# A target transverse speed of sound among crystals of space group P4/mmm that contain carbon

Which of 10 crystals of space group P4/mmm that contain carbon has a transverse speed of sound of 4.552 km/s, within 0.060 km/s? To find out, we calculate the transverse speed of sound with r2SCAN in the unnamed code for one candidate after another.

For each candidate, the volume per atom from earlier calculations is as follows.

```
candidate  volume per atom (Å³)
HfTaNb2C4                  11.5
HfTiCN                     11.0
TiMoC2                     10.2
HfTiPC                     14.3
Ta2SiC                     14.0
TiTaC2                     10.7
HfTiC2                     11.4
Nb4CN3                     10.9
ZrTiC2                     11.7
Hf2TaNbC4                  11.8
```

For crystals of space group P4/mmm that contain carbon, earlier results suggest that a larger volume per atom usually comes with a lower transverse speed of sound, and the search follows this.

We start with Hf2TaNbC4. Its transverse speed of sound is 4.252 km/s.

Since the value falls short of the target, HfTiC2 was taken next because of its smaller volume per atom of 11.4 Å³. The result is 4.567 km/s.

This is the crystal we were looking for, and the search ends here.